## Which of the crystals of space group Cm comes closest to the wanted volume per atom

Which of 12 crystals of space group Cm has a volume per atom of 25.6 Å³, within 0.6 Å³? To find out, we calculate the volume per atom for one candidate after another with PBE in CP2K 2026.2. The following table lists the mean atomic mass of all candidates, which is already available.

| candidate | mean atomic mass (u) |
|---|---|
| Nb3As3I2Br | 93.0 |
| AlGaIn2P4 | 56.3 |
| HfSi3Ge2C2 | 54.0 |
| Ge2SnTe2Se | 99.7 |
| Sr2Ge2As3Cl3 | 65.2 |
| Al4Co3 | 40.7 |
| GaInN2 | 53.1 |
| Si3Ge3Sn2 | 67.4 |
| Pb2TeSe | 155.2 |
| Al3In2Sb2N3 | 59.6 |
| AlB2N3 | 15.1 |
| Ga2In2SbP3 | 73.0 |

The choice is guided by a pattern seen in earlier results for crystals of space group Cm: a higher mean atomic mass mostly comes with a larger volume per atom.

For Pb2TeSe, the first candidate, the calculation yields 34.5 Å³. The target lies below this value. The next crystal should have a lower mean atomic mass, and Ge2SnTe2Se, at 99.7 u, is chosen. Its result is 28.8 Å³. Drawing a straight line through the two latest results suggests a mean atomic mass of roughly 68.5 u. The closest remaining crystal is Si3Ge3Sn2, at 67.4 u, which yields 25.5 Å³. This crystal therefore fulfils the search, which ends after three runs.